At what biaxial strain in the (001) plane is the mean nearest-neighbour distance of AuPtGe7Sn (P1) 2.605 Å, to within 0.001 Å? We find out with PBEsol calculations in GPAW. Runs are possible only at -4.5, -3, -1.5 and 0 %.

We start at 0 % and get 2.617 Å. The current result is too high. It is known that stretching a crystal usually moves its atoms apart. This points to -1.5 %, which gives 2.611 Å.

The linear estimate from the last two runs is about -3.0 %. We run at -3 %, the closest available setting, and get 2.605 Å. With this result inside the tolerance, the search ends. It takes three runs in all.